### A crystal with the chosen electron affinity among films with (11-20) faces

Goal: an electron affinity of 4.115 eV, within 0.060 eV, among 10 films with (11-20) faces. The electron affinity comes from LDA calculations in VASP, one candidate at a time. The crystal structures had been relaxed with PBEsol before these calculations.

Earlier calculations provide the band gap for all candidates, listed here.

```
candidate        crystal structure             film  band gap (eV)
AgInTe2(11-20)                P3m1            4.6 Å            1.6
GaIn2As3(11-20)               P3m1            8.4 Å            0.9
AlGaSbAs(11-20)               P3m1            8.4 Å            1.1
GaAlAs2(11-20)                P3m1           16.0 Å            1.0
Si(11-20)                 P6_3/mmc  7.6 Å, H-capped            1.6
LiAgCl2(11-20)                 R3m            8.0 Å            2.7
Li4NCl(11-20)                 R-3m            3.6 Å            0.9
ZnGeN2(11-20)                  R3m            8.0 Å            0.5
Al2CS(11-20)                   R3m            6.9 Å            1.1
AsP(11-20)                     R3m            5.4 Å            0.3
```

The choice is guided by earlier results for films with (11-20) faces. In these, crystals with a larger band gap mostly have a smaller electron affinity. First candidate: GaAlAs2(11-20), with an electron affinity of 4.280 eV. Too high, so I pick AlGaSbAs(11-20), whose band gap is larger at 1.1 eV. Its result is 4.160 eV. So this is the crystal that fits the target of 4.115 eV. The search ends after two runs.